The question addressed here is which of 11 films with (100) faces reaches an ionisation energy of 5.52 eV, allowing a deviation of 0.10 eV. Candidates were calculated singly with PBE0@PBE in GPAW 26.7.0. Structural relaxation was carried out beforehand with PBEsol, and the resulting structures were used without further change. The band gap of each candidate is known from earlier calculations and is listed in the table below.

| candidate | crystal structure | film | band gap (eV) |
|---|---|---|---|
| Y2Si3N4O3(100) | P-42_1m | 3.8 Å | 4.6 |
| Li3Al2GaO6(100) | C2/m | 8.7 Å | 4.9 |
| SiGeN2O(100) | P2_1 | 9.6 Å | 5.1 |
| Ga3SbAs2(100) | Imm2 | 6.2 Å | 1.4 |
| ZnCdF4(100) | Cmmm | 13.9 Å | 5.4 |
| Sr2MgB2O6(100) | C2/m | 11.8 Å | 5.6 |
| LaSbO4(100) | Pbcn | 8.1 Å | 4.9 |
| Al4N3F3(100) | C2 | 4.1 Å | 2.4 |
| SnSiO4(100) | Pmn2_1 | 7.4 Å | 3.0 |
| AlIn2SbP2(100) | Imm2 | 10.5 Å | 2.0 |
| AgBiSCl2(100) | Cmcm | 4.0 Å | 3.9 |

Earlier results for films with (100) faces show that those with a larger band gap mostly have a higher ionisation energy. This tendency guides the choice of the next candidate. For Al4N3F3(100), the first candidate, the calculated ionisation energy is 5.66 eV. To lower the result, a candidate with a smaller band gap is needed. AlIn2SbP2(100), at 2.0 eV, gives 5.63 eV. The next candidate is Ga3SbAs2(100), selected for its smaller band gap of 1.4 eV, since the previous value was too high. Its result is 5.53 eV. The result falls within the tolerance, so this crystal is the one that was looked for, and the search ends after three runs.